Target: an ionisation energy of 4.266 eV for Si3Sn (Fmm2), within 0.030 eV. Setting to vary: thickness of a hydrogen-capped film with (010) faces. Each value is calculated with PBEsol in VASP 6.6.1. The setting is limited to a fixed set. It can take 4.8, 9.6, 14.4 and 19.2 Å, and nothing in between.

We start at 9.6 Å. The result is 4.515 eV. This is too high. One run does not show which way to go. So a second run is made at 14.4 Å. It gives 4.355 eV.

The direction is right, so we keep going. At 19.2 Å, the result is 4.282 eV. This is within the tolerance. The search ends after three runs.